## Searching crystals that contain zinc for a wanted Young's modulus

Our candidates are 12 crystals that contain zinc. The goal is a Young's modulus of 194 GPa, within 6 GPa. Each calculation uses MACE-MPA-0 in MACE and covers one crystal.

The table below lists the mean nearest-neighbour distance for every candidate, taken from earlier calculations.

```
candidate,structure,mean nearest-neighbour distance (Å)
ZnCd2HgS4,Pm,2.468
ZnSiCl6,R-3,2.284
Zn3CuO4,Pm,1.985
ZnSiSbP,I2_12_12_1,2.411
MgZn4O5,R-3m,2.155
Zn8Ag7Au,Pm-3m,2.751
Zn5CoO6,Cm,1.999
MnZnTe2,C2/m,2.880
ZnGeN2,R3m,1.900
ScZn3InO6,R3m,2.019
ZnCd3S4,P-43m,2.452
Zn7CuO8,Amm2,1.994
```

Earlier results for crystals that contain zinc link the two properties the opposite way: a larger mean nearest-neighbour distance mostly comes with a lower Young's modulus. This holds for crystals that contain zinc, and we use it to guide the choice.

1. Our first calculation is for Zn7CuO8. It gives 96 GPa.
2. That is too low. So next we pick a crystal with a smaller mean nearest-neighbour distance: ZnGeN2, at 1.900 Å. It gives 196 GPa.

It meets the target within the tolerance. We have found our crystal.